Target: minimum direct gap of BaZrCl2O2 (P4mm) equal to 2.00 eV within 0.02 eV, varying pressure. Method PBE, code Quantum ESPRESSO 7.5. All calculations use structures relaxed previously with PBEsol. There are no runs outside 0, 4, 8 and 16 GPa, so intermediate settings cannot be checked.

A first run at 0 GPa yields 1.88 eV.

Result of the first run is too low, and it was taken at the outermost setting. The search therefore continues on the only side left, with 4 GPa, giving 2.00 eV.

That is close enough to 2.00 eV to be within the tolerance, so no further runs are needed.